## Matching a required density of states near the Fermi level within a set of crystals that contain tungsten

Here the search runs over 14 crystals that contain tungsten. The aim is a density of states near the Fermi level of 1.03 states/eV per atom, within 0.03 states/eV per atom, and each candidate is calculated separately with PBE in GPAW. Earlier calculations give the mean nearest-neighbour distance of every candidate. These values are collected in the following table.

```
candidate  structure  mean nearest-neighbour distance (Å)
TaW2CN2         Amm2                                 2.20
HfRu2W          Pmmm                                 2.74
Ti3WSi4           Pm                                 2.48
Sr2CoWS6       Fm-3m                                 2.53
HfTiWN3         P3m1                                 2.18
TaWCN             Cm                                 2.20
VWSi4           C2/m                                 2.58
MnAl2W        P4/mmm                                 2.74
TaW             Cmme                                 2.75
VWB2            Pmm2                                 2.01
CrW4            R-3m                                 2.70
AlRu2W       Heusler                                 2.65
WMoC2           Imm2                                 2.20
TiAlW2        P4/mmm                                 2.68
```

Among crystals that contain tungsten, a larger mean nearest-neighbour distance has mostly gone together with a higher density of states near the Fermi level in earlier results, and the search makes use of this. Starting with TiAlW2, we find a density of states near the Fermi level of 0.69 states/eV per atom. The value falls short, so we pick HfRu2W, whose mean nearest-neighbour distance is larger at 2.74 Å. It yields 1.05 states/eV per atom. The calculation for HfRu2W gives 1.05 states/eV per atom, which meets the target. In all, two runs were needed.